The effective electron mass is to be calculated, candidate by candidate, for 9 crystals of three elements until one matches 0.71 mₑ within 0.03 mₑ. All runs use HISS in the unnamed plane-wave code. The table lists the band gap for every candidate, taken from previous calculations.

```
candidate  structure  band gap (eV)
LaSbO3           R3m            5.3
YGaO3           R-3c            7.3
Y2NiO4        I4/mmm            3.4
HfCdN2          P3m1            3.0
MgHg4Se5       I-4m2            0.7
YCuTe2         I-42d            2.4
SiPb2O4       I4/mmm            2.6
Zn2SeO         P-4m2            2.1
ScGaO3          R-3c            6.7
```

Guided by earlier results for crystals of three elements, in which the effective electron mass is mostly larger where the band gap is larger, the search proceeds accordingly.

1. The search begins with ScGaO3. Its calculated effective electron mass is 1.37 mₑ.
2. This is too high, so a crystal with a smaller band gap follows: HfCdN2, with 3.0 eV. It gives 0.29 mₑ.
3. Too low: the next candidate needs a larger band gap. LaSbO3, at 5.3 eV, yields 0.70 mₑ.

No further candidates need to be examined, since this crystal meets the tolerance.